### Identification of a crystal with a specified minimum direct gap among films with (110) faces

From a set of 15 films with (110) faces, a crystal with a minimum direct gap of 2.226 eV, allowing a deviation of 0.100 eV, is to be found. Each candidate is calculated individually in the unnamed code at the PBEsol level. Earlier calculations provide the mean nearest-neighbour distance for each candidate. These values are collected below.

```
candidate         crystal structure                     film  mean nearest-neighbour distance (Å)
HfNF(110)              half-Heusler                    9.1 Å                                 2.14
BaSe(110)                 rock salt                   11.6 Å                                 3.18
InAs(110)               zinc blende                    8.6 Å                                 2.62
LiGe2N3(110)                 Cmc2_1                    4.8 Å                                 1.82
Mg2As2O7(110)                  C2/m                   15.3 Å                                 1.75
CuBSe2(110)                   I-42d                    3.7 Å                                 2.05
Ba2Sn3O8(110)                  C2/m                    5.7 Å                                 2.11
AlN(110)                zinc blende                   12.4 Å                                 1.86
Si2N2O(110)                  Cmc2_1                   18.8 Å                                 1.66
Th5Si5S4O16(110)                  –   13 Å, S at the surface                                 1.83
AgGaS2(110)                   I-42d                   14.0 Å                                 2.31
CuI(110)                zinc blende                    8.4 Å                                 2.51
YSc4GaN6(110)                     –   9 Å, Ga at the surface                                 2.16
ZrPtSn2Te8(110)                   –  11 Å, Zr at the surface                                 2.75
HfSiO4(110)                I4_1/amd                    7.0 Å                                 1.72
```

Candidates are selected using a trend found in earlier results for films with (110) faces: those with a larger mean nearest-neighbour distance mostly have a smaller minimum direct gap. The search starts with Th5Si5S4O16(110), which gives 2.083 eV. The last result falls short of the target. A candidate with a smaller mean nearest-neighbour distance is therefore calculated: Mg2As2O7(110) (1.75 Å), which yields 3.446 eV. The last result exceeds the target. A candidate with a larger mean nearest-neighbour distance is therefore calculated: LiGe2N3(110) (1.82 Å), which yields 2.159 eV. The target is thereby met within the tolerance, and this crystal is taken as the one looked for.